Choosing the share of As replaced by Sn at which ThSc3As4 (Pm-3m) attains a required lattice parameter a

At which share of As replaced by Sn does the lattice parameter a of ThSc3As4 (Pm-3m) reach 5.73 Å, to within 0.01 Å? Calculations with r2SCAN in VASP are used to find out. Calculations can be run only at the following settings: 0, 6.25, 12.5 and 25 %.

We begin at 25 %, which gives 5.78 Å. With the first setting already at the limit of the range and its result too high, every remaining candidate lies on one side. Next in line is 6.25 %, with a result of 5.71 Å.

From the last two runs, a linear estimate places the target near 11.6 %. The run at 12.5 %, the nearest available, yields 5.73 Å. That is close enough to the target to count, and the search ends here.